The search ran over 9 crystals that contain silicon, looking for a minimum direct gap of 1.2 eV within 0.2 eV. Candidates were calculated one after another with G0W0@LDA in ABINIT. All the crystal structures had been relaxed beforehand with r2SCAN, and those were the structures the calculations used.

For every candidate the mean atomic mass was on hand from the start, listed in the table below.

| candidate | structure | mean atomic mass (u) |
|---|---|---|
| SiC | zinc blende | 20.05 |
| SiO2 | I-42d | 20.03 |
| Si3Ge | P-4m2 | 39.22 |
| SiSn | zinc blende | 73.40 |
| SiC | wurtzite | 20.05 |
| SiGe | wurtzite | 50.36 |
| SiGe | P-6m2 | 50.36 |
| SiGe | zinc blende | 50.36 |
| Mg2Si | antifluorite | 25.56 |

Among crystals that contain silicon, earlier results showed a higher mean atomic mass mostly going with a smaller minimum direct gap, and that guided which candidate we picked.

1. We picked SiGe (zinc blende) to start with, and it came out at 2.2 eV.
2. It was too high, so we went for a crystal with a higher mean atomic mass. That was SiSn, at 73.40 u, and it came out at 1.1 eV.

That result met the target, and we were done after two runs.